## ZrTa2 (I4/mmm): adjusting strain along [001] under uniaxial stress to reach a chosen mean nearest-neighbour distance

We look for the strain along [001] under uniaxial stress that gives ZrTa2 (I4/mmm) a mean nearest-neighbour distance of 2.8467 Å, to within 0.0004 Å, using PBEsol in VASP. We can run the calculations only at -3, -1.5, 0, +1.5 and +3 %.

Starting point 0 %. Result: 2.8439 Å.

So far the value is too low, and stretching a crystal usually moves its atoms apart. This points to +3 % as the next setting. It gives 2.8504 Å.

From the last two runs a straight line gives roughly +1.3 %. We take +1.5 % as the nearest setting. Result: 2.8467 Å.

This meets the target of 2.8467 Å, so no further runs are needed.